The search covers 10 indium vacancies for a defect formation energy of 2.918 eV, within 0.200 eV. Each candidate is run separately with MACE-MPA-0+D3(BJ) in MACE 0.3.16. The table lists the outward shift of the neighbours of each candidate, as known from earlier calculations.

| candidate | crystal structure | defect | mean outward shift of neighbours (Å) |
|---|---|---|---|
| GaInCu2O4 | P-3m1 | In vacancy, cell of 31 atoms | 0.09 |
| GaIn3Te4 | P3m1 | In vacancy (site 1 of 3), cell of 31 atoms | -0.60 |
| ScAl2In3N6 | P3m1 | In vacancy (site 3 of 3), cell of 35 atoms | 0.15 |
| GaIn2As3 | I-4m2 | In vacancy, cell of 29 atoms | -0.39 |
| Ga2InP3 | P6_3mc | In vacancy, cell of 35 atoms | -0.37 |
| AlGaIn6N8 | P3m1 | In vacancy (site 2 of 2), cell of 31 atoms | 0.08 |
| InGaZnO4 | R3m | In vacancy, cell of 27 atoms | 0.26 |
| InS | P-6m2 | In vacancy (site 1 of 2), cell of 31 atoms | -0.36 |
| AlIn6As5P2 | Cm | In vacancy (site 6 of 6), cell of 27 atoms | -0.39 |
| InSb | zinc blende | In vacancy, cell of 31 atoms | -0.50 |

Since a larger outward shift of the neighbours has mostly meant a higher defect formation energy for indium vacancies in earlier results, the next candidate is picked by its outward shift of the neighbours. Starting with the In vacancy in AlIn6As5P2, the calculated defect formation energy is 2.413 eV. The result is too low. Next comes the In vacancy in InS, whose outward shift of the neighbours is larger (-0.36 Å). It gives 2.657 eV. Since the result falls short of the target, the next candidate is chosen with a larger outward shift of the neighbours. This is the In vacancy in AlGaIn6N8, with an outward shift of the neighbours of 0.08 Å, and its calculation yields 5.625 eV. Search closed without a match. The results so far and the search rule place the wanted crystal at an outward shift of the neighbours between -0.36 Å and 0.08 Å, but none of the untried candidates falls in that range. The closest result was that of the In vacancy in InS, at 2.657 eV.